Calculations with PBEsol (GPAW 26.7.0) were used to establish which pressure brings the density of CaCuSnO4 (I4mm) to 5.90 g/cm³, with a tolerance of 0.01 g/cm³. Runs are restricted to 0, 1.5, 3 and 6 GPa.

At 0 GPa, the initial value is 5.83 g/cm³. Given that pressure raises the density, and that the value so far is too low, the next setting is 1.5 GPa. It gives 5.90 g/cm³. This lies within the tolerance, so the search ends here.